Matching of a target density within a set of crystals of space group I-4m2

Which of 13 crystals of space group I-4m2 has a density of 4.810 g/cm³, to within 0.100 g/cm³, is determined by calculating one candidate after another with PET-MAD-S 1.6 in UPET 0.3.1. For all candidates, the mean atomic mass is available beforehand. The values are listed below.

```
candidate    mean atomic mass (u)
Al3Ga2As5                    59.5
ScTaSiGeO8                   37.9
ScBSe3                       58.5
HfTiSi2S8                    44.9
Mg2CdHg2Te5                 120.0
Si9Sn                        37.1
In2SnTe2S2                   95.4
V3W2C5                       58.1
GeBiSbTe4                   130.5
MgHg4Se5                    122.2
Ge5Sn                        80.3
Sc2SnSe4                     74.9
Sc2SnTe2S2                   75.4
```

Among crystals of space group I-4m2, earlier results indicate that the density is mostly higher where the mean atomic mass is higher. This trend was used in selecting candidates.

Starting with HfTiSi2S8, a value of 3.673 g/cm³ is obtained.

As the value falls short of the target, a candidate with a higher mean atomic mass is chosen, namely Sc2SnTe2S2 (75.4 u), which yields 4.748 g/cm³.

This is within the tolerance of the target, 4.810 g/cm³, and this crystal is therefore identified as the one sought. The search ended after two runs.